# Search over biaxial strain in the (0001) plane for a target density in AlBPN (P3m1)

We search for the biaxial strain in the (0001) plane at which the density of AlBPN (P3m1) reaches 3.052 g/cm³ within 0.008 g/cm³, computing each run with PBEsol in Quantum ESPRESSO 7.5. We restrict the calculations to the settings -3, -2, -1 and 0 %, since the setup admits no others.

The first run, at 0 %, gives 3.005 g/cm³. The current value is too low. Since stretching a crystal usually lowers its density, the search moves to −2 %, which gives 3.110 g/cm³. From a linear estimate through the last two points, the target lies at about −0.9 %. At the nearest setting, −1 %, we find 3.057 g/cm³. This is close enough to the target of 3.052 g/cm³, and the protocol ends after three runs.